## Tuning the volume per atom of ZnCu2GeTe4 (Ama2) by strain along [010] under uniaxial stress

Goal: a volume per atom of 27.380 Å³ (within 0.010 Å³) for ZnCu2GeTe4 (Ama2), reached by changing the strain along [010] under uniaxial stress. Calculations were done with r2SCAN in VASP 6.6.1. The possible settings were -0.75, 0, +0.75 and +1.5 %, and runs were restricted to these.

We started at 0 %, which gave 27.205 Å³.

Because stretching a crystal usually gives it more volume and the last result was too low, the next setting followed directly: +1.5 %. Its run gave 27.380 Å³.

With that, the target was met and the search was closed.